### The search for a specified formation energy among crystals that contain strontium

Using r2SCAN in VASP 6.6.1, we calculate the formation energy of one candidate after another from 11 crystals that contain strontium until one comes within 0.0900 eV/atom of -1.5268 eV/atom. The following table shows the mean nearest-neighbour distance of the candidates, as found in earlier calculations.

```
candidate      structure  mean nearest-neighbour distance (Å)
Sr2Si       antifluorite                               3.3041
NaSrCO3F           P-6m2                               1.8094
SrTaNO2             P4mm                               2.0884
BaSr2Hf3O9         P-3m1                               2.2249
SrSn2PbO6          P-6m2                               2.2328
Sr2ZnAs2          I4/mmm                               2.6102
BaSrSn6            Fm-3m                               3.4702
Sr2BrN              R-3m                               2.7911
Sr2TaRuO6         P4/mmm                               2.1192
KSrNbSbO6          F-43m                               2.1791
Sr3CrN3           P6_3/m                               2.1308
```

The choice is guided by earlier results for crystals that contain strontium, in which those with a larger mean nearest-neighbour distance mostly have a higher formation energy as well.

We start with Sr2TaRuO6. Its formation energy is -2.7469 eV/atom. As the result lies below the target, the next choice is Sr2BrN, with a larger mean nearest-neighbour distance of 2.7911 Å. It gives -1.5885 eV/atom. This crystal is therefore the one we were looking for, and no further candidates need checking.